Which of 10 crystals that contain germanium has a minimum optical phonon frequency of 69.49 cm⁻¹, within 5.00 cm⁻¹? The minimum optical phonon frequency is calculated for one candidate at a time with LDA in CP2K. Below is the bulk modulus for every candidate. These values were calculated earlier.

```
candidate             bulk modulus (GPa)
GeBi2Sb2Te7 (P-3m1)                   44
Si3Ge3Sn2 (P3m1)                      70
ZrGeO4 (I-4m2)                       190
ZrGeTe (P4/nmm)                       99
SiGe (wurtzite)                       86
Zn2Ge (antifluorite)                  78
SiGeSn2 (P-4m2)                       61
SiGe2Pb (P3m1)                        62
Cd2Ge (antifluorite)                  62
CoGe2 (fluorite)                     144
```

Within crystals that contain germanium, the minimum optical phonon frequency is mostly higher where the bulk modulus is higher. Earlier results show this trend. It guides which candidate comes next.

Starting with SiGeSn2 gives 62.04 cm⁻¹.

The value falls short. Moving to a higher bulk modulus, the next candidate is Si3Ge3Sn2 (70 GPa). It gives 41.65 cm⁻¹.

The result for Si3Ge3Sn2 moved away from the target, against the rule of thumb. The bulk modulus is not all that counts. Since the result falls short of the target, I choose ZrGeTe, with a higher bulk modulus of 99 GPa. It yields 93.47 cm⁻¹.

Linear estimate from the last two results: bulk modulus of about 86 GPa. Nearest remaining candidate: SiGe, at 86 GPa. Result: 72.49 cm⁻¹.

This crystal is the match. The search took four runs.